**Screening crystals of three elements by mean nearest-neighbour distance**

Using GFN1-xTB in tblite, we work through 8 crystals of three elements, one at a time, in search of a mean nearest-neighbour distance of 2.482 Å within 0.020 Å.

Each candidate comes with a known mean atomic mass, collected in the table below.

```
candidate         mean atomic mass (u)
Ga3As2P (P6_3mc)                  65.0
ZrTi4N5 (I4/mmm)                  35.3
In7Sb2As5 (R3m)                  101.6
Si5SnC2 (Cm)                      35.4
Al4AsP3 (P-43m)                   34.5
TiSi4C5 (Imm2)                    22.0
W4Se5S3 (P3m1)                   102.2
Si2Ge3C5 (Cm)                     33.4
```

Among crystals of three elements, a higher mean atomic mass mostly goes with a larger mean nearest-neighbour distance, according to earlier results. The search uses this to pick the next candidate. The search starts at Si5SnC2, whose mean nearest-neighbour distance is 2.070 Å. The value falls short of the target, so we move to Ga3As2P, whose mean atomic mass of 65.0 u is higher. It gives 2.468 Å. With this value within the tolerance, the search has found its crystal after two runs.